We search among 9 crystals that contain scandium for one with a formation energy of −2.6740 eV/atom. A difference of 0.1000 eV/atom is allowed. Each candidate is calculated in turn with PBEsol in VASP. We already have the mean nearest-neighbour distance for all candidates from earlier calculations. They are listed below.

```
candidate   structure  mean nearest-neighbour distance (Å)
Sc2Si2O7         C2/m                                1.715
Sc5InN6            Cm                                2.134
ScTi3C4          Cmmm                                2.160
BaSrScTaO6   P4_2/mmc                                2.174
Sc3AlO          Pm-3m                                2.351
ScCrGa2        P4/mmm                                2.677
ScAl2BiO6       I-42m                                1.966
ScRu2        P6_3/mmc                                2.658
Sc5AlN6           R32                                2.058
```

For crystals that contain scandium, earlier results link mean nearest-neighbour distance and formation energy. Where the mean nearest-neighbour distance is larger, the formation energy is mostly higher too. This helps us pick candidates.

1. The first candidate is Sc5InN6. Its formation energy comes out as −1.6008 eV/atom.
2. Too high. We need a smaller mean nearest-neighbour distance, so we take ScAl2BiO6 (1.966 Å). It gives −2.6913 eV/atom.

The result is close enough to −2.6740 eV/atom, and the search stops here.